**Ba2ZrSnO6 (P4/mmm): the biaxial strain in the (001) plane required for a given volume per atom**

Calculations with PBEsol in Quantum ESPRESSO were used to find the biaxial strain in the (001) plane at which Ba2ZrSnO6 (P4/mmm) has a volume per atom of 14.14 Å³, within 0.05 Å³. No runs can be made at settings other than -2.4, -1.2, 0, +1.2 and +2.4 %.

A value of 14.36 Å³ was obtained from the first run, at 0 %. Because the result so far was too high and stretching a crystal usually gives it more volume, −1.2 % was chosen next. It gave 14.12 Å³. This lies within the tolerance, and the search was stopped after two runs.